The candidates are 13 crystals of three elements, and the target is a minimum direct gap of 2.5 eV, within 0.1 eV. Calculations with LDA+SOC in GPAW 26.7.0 treat them one at a time. All structures were first relaxed with PBEsol and then used for these calculations.

Known values of mean atomic mass for the candidates are as follows.

| candidate | mean atomic mass (u) |
|---|---|
| ScNiSb (half-Heusler) | 75.14 |
| Al2GaSb3 (P3m1) | 81.49 |
| YNiSb (half-Heusler) | 89.79 |
| LiGaTe2 (I-42d) | 82.97 |
| GaAlP2 (P-4m2) | 39.66 |
| AlGa2N3 (P3m1) | 34.74 |
| LiLuF4 (I4_1/a) | 42.98 |
| Mg3Te2S (P3m1) | 60.03 |
| Al2GaP3 (P3m1) | 36.10 |
| AlInP2 (P-4m2) | 50.94 |
| Al2GaAs3 (P3m1) | 58.08 |
| LiInO2 (I4_1/amd) | 38.44 |
| ZrTiS4 (I-4) | 44.56 |

The choice is guided by earlier results for crystals of three elements: in these, a higher mean atomic mass mostly comes with a smaller minimum direct gap.

LiGaTe2 comes first and gives 1.4 eV.

The next candidate, ScNiSb, has a lower mean atomic mass of 75.14 u, chosen because the last result was too low. Its result is 1.3 eV.

The result for ScNiSb moved away from the target, against the rule of thumb, so the mean atomic mass is not all that matters. The search continues. Since the result falls short of the target, the next choice is Mg3Te2S, whose mean atomic mass of 60.03 u is lower. It yields 1.2 eV.

Against the rule of thumb, the value for Mg3Te2S is further from the target than before. The mean atomic mass is therefore not all that counts, and further candidates follow. Since the result falls short of the target, the next choice is ZrTiS4, whose mean atomic mass of 44.56 u is lower. It yields 1.8 eV.

This is too low, so a crystal with a lower mean atomic mass is next: Al2GaP3, with 36.10 u. It gives 1.9 eV.

A value that is too low calls for a lower mean atomic mass, so AlGa2N3, whose mean atomic mass is 34.74 u, is calculated next, giving 2.5 eV.

This crystal is the one sought, which ends the search after six runs.